Calculations with PET-MAD-S 1.6 in UPET are used to determine the pressure at which the density of TaNb3C4 (C2/m) comes to 9.45 g/cm³, within a tolerance of 0.01 g/cm³. The settings available for the runs are limited to 0, 1.5, 3 and 4.5 GPa.

Starting at 4.5 GPa, we obtain 9.51 g/cm³. The result up to this point is too high. It is known that pressure raises the density, so the setting has to be shifted accordingly, and with 3 GPa the calculation gives 9.45 g/cm³. Since this is within the tolerance, no further runs are needed, and the search ends after two runs.